The minimum direct gap of WSeS (single layer) as a function of biaxial strain in its plane

The goal is a minimum direct gap of 1.78 eV for WSeS (single layer), within 0.03 eV. We vary the biaxial strain in its plane and calculate with r2SCAN in VASP. Calculations are available only at -2.4, -1.2, 0, +1.2 and +2.4 %.

Run one uses -1.2 % and gives 1.97 eV. The value lies above the target. A second run, at 0 %, gives 1.80 eV and shows the direction. It matches the target of 1.78 eV within the tolerance. No further runs are needed.